### Which of the crystals of three elements meets a set Young's modulus

The aim was to find which of 11 crystals of three elements had a Young's modulus of 47.86 GPa, within 7.00 GPa. The Young's modulus was calculated for one candidate at a time with PET-OMat-S in UPET. The table below records the volume per atom of each candidate, taken from earlier calculations.

| candidate | volume per atom (Å³) |
|---|---|
| TiIn6W (C2/m) | 21.105 |
| TaVNi6 (P2_1/m) | 11.744 |
| ScHfIr4 (F-43m) | 16.860 |
| Al3AsP2 (Cmc2_1) | 21.701 |
| FeCo2Ni (C2/m) | 11.064 |
| LiAl2Rh (Heusler) | 13.704 |
| Hf3NbC4 (Pm-3m) | 12.217 |
| Nb2CuRu (P4mm) | 15.721 |
| Na5Cd2As3 (I4/mmm) | 24.410 |
| HfCrAs4 (Cm) | 17.842 |
| TaNbMo2 (Pmmm) | 16.914 |

The search drew on earlier results for crystals of three elements, in which a larger volume per atom mostly coincided with a lower Young's modulus. First, TiIn6W was calculated. Its Young's modulus came out as 84.81 GPa. Since the value exceeded the target, Al3AsP2 was chosen for its larger volume per atom of 21.701 Å³. Its result was 111.48 GPa. Al3AsP2 did not follow the rule of thumb: its result moved away from the target. Factors besides the volume per atom played a part, and further candidates were calculated. Since the value exceeded the target, Na5Cd2As3 was chosen for its larger volume per atom of 24.410 Å³. Its result was 45.67 GPa. The match was found here, after three runs.